Progress on adjusting uniaxial strain along z to bring the volume per atom of BN (zinc blende) to a target value

The question for BN (zinc blende) is at which uniaxial strain along z its volume per atom reaches 5.83 Å³, within 0.01 Å³. We answer it with PBEsol calculations in the unnamed code. The available settings are -1, -0.5, 0, +1, +1.5 and +3 %, and any answer must come from this list.

The first run, at +3 %, gives 6.04 Å³. Our current value was too high. Physics helps here: stretching a crystal usually gives it more volume. That fixes the side of the next setting, +1.5 %, and the run there gave 5.95 Å³. A straight line through the last two runs reaches the target at about -0.50 %. The nearest setting available is -0.5 %, and it gives 5.83 Å³. That meets the target of 5.83 Å³ within the tolerance, which ends the search after three runs.